Finding the pressure at which TaC (rock salt) reaches a target maximum zone-centre phonon frequency without LO shift

We sought the pressure at which the maximum zone-centre phonon frequency without LO shift of TaC (rock salt) reaches 565.86 cm⁻¹, within 1.00 cm⁻¹, using PBEsol calculations in Quantum ESPRESSO. Within this study, runs can be made at 0, 2.5, 5 and 7.5 GPa and at no other setting.

The first run, at 2.5 GPa, gives 573.32 cm⁻¹. To establish a direction after this too-high value, we calculated at 7.5 GPa, obtaining 588.40 cm⁻¹. A straight line through the last two runs reaches the target at about 0.0 GPa. The nearest available setting, 0 GPa, gives 565.45 cm⁻¹. The result agrees with the target of 565.86 cm⁻¹ within the tolerance, so the search stopped here.

For completeness, the table below gives every run described above in chronological order.

| pressure (GPa) | max. phonon at Γ, no LO shift (cm⁻¹) |
|---|---|
| 2.5 | 573.32 |
| 7.5 | 588.40 |
| 0 | 565.45 |